Question: which of 11 crystals that contain antimony has a net spin moment per atom of 1.462 μB, within 0.050 μB? The net spin moment per atom is calculated with WC in FLEUR, one candidate at a time. The geometries used here were relaxed with PBE beforehand.

Earlier calculations already provide the densities of states near the Fermi level of the candidates, shown here:

| candidate | DOS within 0.2 eV of the Fermi level (states/eV per atom) |
|---|---|
| Ni2WSb (Heusler) | 1.3 |
| MnPdSb (half-Heusler) | 0.3 |
| Mn2NiAuSb2 (R3m) | 0.2 |
| CrSb (NiAs type) | 0.6 |
| MnNi2Sb (Heusler) | 0.6 |
| MnNiSb (half-Heusler) | 0.3 |
| Nd2SbO2 (I4/mmm) | 5.2 |
| InCoAu2Sb (P3m1) | 1.1 |
| PrSbTe (P4/nmm) | 4.5 |
| VNi2Sb (Heusler) | 1.1 |
| MnCuSb (half-Heusler) | 0.5 |

Since a higher density of states near the Fermi level has mostly meant a smaller net spin moment per atom for crystals that contain antimony in earlier results, the next candidate is picked by its density of states near the Fermi level.

First up is VNi2Sb, at 0.403 μB. Since the result falls short of the target, the next candidate is chosen with a lower density of states near the Fermi level. This is Mn2NiAuSb2, with a density of states near the Fermi level of 0.2 states/eV per atom, and its calculation yields 1.492 μB. With this result the search has found its crystal, after two runs.